### The minimum direct gap we want: a search through crystals that contain tin

I search 10 crystals that contain tin for a minimum direct gap of 2.994 eV, within 0.100 eV. Each candidate gets its own PBE calculation in CP2K. Earlier calculations give the formation energy for each candidate, listed below.

| candidate | structure | formation energy (eV/atom) |
|---|---|---|
| MgCd2SnSe4 | Pmm2 | -0.623 |
| ZrHf2SnO8 | Amm2 | -2.966 |
| SnPb6S7 | R-3 | -0.535 |
| Zn2SiSnN4 | Pc | -0.302 |
| CaSnO2 | R3m | -1.833 |
| BaZrHfSnO6 | R3m | -2.922 |
| SrZnSn2O6 | P4/mmm | -1.357 |
| WSn3O8 | P2 | -1.600 |
| Ca2TiSnO6 | R3m | -2.517 |
| HfSiSnO6 | P2 | -2.374 |

I let earlier results for crystals that contain tin guide the choice. In those, the minimum direct gap is mostly smaller where the formation energy is higher.

My first calculation is for Zn2SiSnN4 and gives 1.381 eV. Since the result lies below the target, I pick WSn3O8, whose formation energy is lower at -1.600 eV/atom. It gives 1.067 eV. WSn3O8 goes the wrong way, contrary to the rule of thumb. The formation energy alone does not decide the result. Since the result lies below the target, I pick ZrHf2SnO8, whose formation energy is lower at -2.966 eV/atom. It gives 2.997 eV. This meets the target 2.994 eV within the tolerance, and the search ends with this crystal.